For SrF2 (fluorite), the biaxial strain in the (110) plane is varied until the band gap equals 6.856 eV within 0.008 eV. All runs use WC in Quantum ESPRESSO. The available settings are limited to -1.5, -0.75, 0, +0.75 and +1.5 %.

A first run at +0.75 % gives 6.918 eV.

This is too high. With one run, the direction is not yet known, so a second run is made at −0.75 %, giving 6.995 eV.

The last two runs, joined by a straight line, point to about +1.96 %. At +1.5 %, the nearest available, 6.860 eV is obtained.

This result lies within the tolerance, so no further runs are needed. Total: three runs.